Screening films that contain tin for a target work function

Which of 12 films that contain tin reaches a work function of 4.449 eV, within 0.040 eV? PBE calculations in VASP test one candidate at a time. Each candidate's mean nearest-neighbour distance, taken from earlier calculations:

```
candidate       crystal structure                    film  mean nearest-neighbour distance (Å)
Ni2CuSn(100)                 Ama2                   8.6 Å                                 2.56
AlFe2Sn(110)                    –  8 Å, Sn at the surface                                 2.56
Ga3Sn(010)                     Cm                   5.2 Å                                 2.61
Si6SnPb(11-20)                R3m                   4.1 Å                                 2.46
Y2GaSn2As(010)               Amm2                   8.8 Å                                 3.00
GeSn(010)                       –  8 Å, Ge at the surface                                 2.73
PbSnS2(11-20)                R-3m                   6.3 Å                                 2.79
La2CeSn9(111)                   –  8 Å, La at the surface                                 3.31
CuAuSn(001)                I4/mmm                  19.2 Å                                 2.74
Ni3Sn4(110)                  C2/m                  11.6 Å                                 2.57
Na2LiSn(10-10)           P6_3/mmc                  13.0 Å                                 2.94
InNi2Sn(110)              Heusler                   4.5 Å                                 2.68
```

For films that contain tin, earlier results suggest that the work function is mostly smaller where the mean nearest-neighbour distance is larger, so the choice follows the mean nearest-neighbour distance.

Starting with Y2GaSn2As(010), the calculated work function is 3.727 eV. Since the result falls short of the target, the next candidate is chosen with a smaller mean nearest-neighbour distance. This is InNi2Sn(110), with a mean nearest-neighbour distance of 2.68 Å, and its calculation yields 4.455 eV. That matches the target of 4.449 eV, so this is the crystal sought, found after two runs.